For In3Se2S (single layer), the biaxial strain in its plane was sought at which the minimum direct gap equalled 1.54 eV to within 0.01 eV. The minimum direct gap was calculated with optB86b-vdW using VASP. Structural relaxation had been carried out separately, with r2SCAN, prior to these calculations. The calculations were restricted to 0, +0.5, +1 and +1.5 %, and no other settings were available.

The initial setting was 0 %, for which 1.63 eV was obtained.
Because the opening run sat at an extreme of the range and its result exceeded the target, the search continued from the one side left open. Setting +0.5 % was tried next and yielded 1.55 eV.
This value satisfied the tolerance set for the target, and the search finished after two runs in total.